The question was what biaxial strain in the (010) plane brings the strain normal to the plane of Sn2Te3S (Cm) to -2.25 %, give or take 0.20 %. I searched for the answer with r2SCAN+D3(BJ) in VASP. Of all the settings, only -3, -1.5, +1.5 and +3 % are open to me for runs.

I began with -3 %, which gave 2.79 %. The last result was too high, and since a crystal that is stretched in a plane usually gets thinner across it, -1.5 % was the sensible next setting. That run gave 1.28 %. The last two runs, joined by a straight line, point to about +2.0 %. I went with +1.5 %, the closest I could do, which gave -1.02 %. A linear estimate from the two latest runs gives about +3.1 %. The nearest available setting is +3 %, and there the result was -2.18 %. This is close enough to -2.25 %, and the search ended with that run.

I have put all of these runs in a table below, in the order they were done.

\begin{tabular}{lr}
\hline
strain (\%) & normal strain (\%) \\
\hline
-3 & 2.79 \\
-1.5 & 1.28 \\
1.5 & -1.02 \\
3 & -2.18 \\
\hline
\end{tabular}